This section determines the pressure at which the volume per atom of Te (Pm-3m) equals 31.45 Å³ to within 0.10 Å³, using SevenNet-0 calculations in SevenNet. Calculations can be carried out only at 0, 1, 2 and 4 GPa.

The first run, at 0 GPa, gives 32.74 Å³. The current value is too high. It is known that pressure lowers the volume per atom. The search therefore moves to 1 GPa, which yields 32.15 Å³. From a linear estimate based on the last two runs, the target lies at about 2.2 GPa. The next run is therefore made at 2 GPa, the nearest available setting, and gives 31.49 Å³. The result is within the tolerance, so the search is complete after three runs.